Which of the crystals that contain niobium comes closest to the wanted transverse speed of sound

We want to find, among 14 crystals that contain niobium, one whose transverse speed of sound is 4.220 km/s to within 0.080 km/s. Each candidate is calculated in turn with PET-OMat-S in UPET.

The mean atomic mass is already known for every candidate and is listed below.

```
candidate,structure,mean atomic mass (u)
NbVO4,P-42_1m,34.6
NbV3Si4,Pmmm,44.8
HfNbRu4Si4,P4/mmm,78.8
Nb6SiPb,Pm-3,99.1
TaNb3Sb2As2,Pmm2,106.6
HfNb2Mo3N6,P-62m,61.3
Nb2GaRh,Pmmm,89.6
Nb3V2N5,I4/mmm,45.1
HfNbSiGe,P2_1/m,93.0
NbGe3,Pm-3n,77.7
Hf2Nb2PC2N,I4/mmm,76.5
NbPtIrMo5,Pmm2,120.0
Nb2RuC,P6_3/mmc,74.7
TaNb5N6,P-62m,60.8
```

Earlier results for crystals that contain niobium show that those with a higher mean atomic mass mostly have a lower transverse speed of sound, and this guides which candidate to try next.

A first calculation for HfNbSiGe gives a transverse speed of sound of 2.817 km/s. Because the result is too low, we choose Nb3V2N5 next, whose mean atomic mass of 45.1 u is lower. Its value is 4.171 km/s. This is the crystal we were looking for, so the search ends here, after two runs.